Search among films with (010) faces for a set electron affinity

Question: which of 10 films with (010) faces has an electron affinity of 2.320 eV, within 0.090 eV? The electron affinity is calculated for one candidate at a time, with PBE in GPAW 26.7.0. All calculations start from structures relaxed with PBEsol. Known band gap values for the candidates, from earlier calculations:

| candidate | crystal structure | film | band gap (eV) |
|---|---|---|---|
| Bi3SbTe3S3(010) | Cm | 4.2 Å | 1.70 |
| Ru2Te3Se(010) | – | 13 Å, Se at the surface | 0.25 |
| Y2HfSiO7(010) | Cm | 4.6 Å | 3.16 |
| Al2GaAsP2(010) | Imm2 | 11.7 Å | 1.02 |
| Si5Sn(010) | Imm2 | 5.9 Å, H-capped | 1.12 |
| Ga2InAsP2(010) | Imm2 | 18.0 Å | 0.63 |
| AlGa3Sb4(010) | Cm | 10.8 Å | 0.51 |
| Cd2SnO4(010) | – | 10 Å, Cd at the surface | 0.67 |
| TaAlO4(010) | Pbcn | 5.6 Å | 4.35 |
| Si5Ge(010) | Imm2 | 5.8 Å, H-capped | 1.47 |

For films with (010) faces, earlier results link a larger band gap with a smaller electron affinity in most cases. Candidates are picked with this in mind.

Starting with Al2GaAsP2(010), the electron affinity comes out at 4.301 eV. To bring the value down, Y2HfSiO7(010) is chosen (band gap 3.16 eV, larger). Result: 1.579 eV. The result is below target. Next comes Bi3SbTe3S3(010), whose band gap is smaller at 1.70 eV, and it gives 3.116 eV. Nothing found. The rule and the results so far put the wanted band gap between 1.70 eV and 3.16 eV. No candidate left untried lies in that window. Nearest was Y2HfSiO7(010), at 1.579 eV.